I want the biaxial strain in the (0001) plane at which Sc4Al2CuIr (R-3m) has a strain normal to the plane of -0.361 %, to within 0.050 %. To find it, I run PBE calculations in GPAW 26.7.0. Runs are only possible at -1, -0.5, +0.5 and +1 %.

A first run at +0.5 % yields -0.241 %. The result is too high. I know that a crystal that is stretched in a plane usually gets thinner across it, so the next setting is +1 %. It gives -0.471 %. Between the neighbouring settings +0.5 % and +1 % the result passes the target of -0.361 %, but neither comes close enough. The nearest is +1 % at -0.471 %. Interpolating linearly, I estimate the target would be reached at about +0.76 %.